**Search over pressure for a target lattice parameter a of H2C5S2BrN2 (P2_1/c)**

For H2C5S2BrN2 (P2_1/c), the pressure is varied until the lattice parameter a is within 0.03 Å of 10.87 Å. All runs use r2SCAN+D4 in the unnamed plane-wave code. The data set contains runs at 0, 1, 2, 3 and 4 GPa and at no other settings.

At 0 GPa, the first calculation yields 11.37 Å. Value so far: too high. Physically, pressure usually shortens the lattice parameters. The search therefore moves to 1 GPa, with the result 11.05 Å. Fitting a straight line to the last two results puts the target near 1.6 GPa. The run at 2 GPa, the closest available setting, gives 10.89 Å. That lies within the tolerance, so no further runs are made.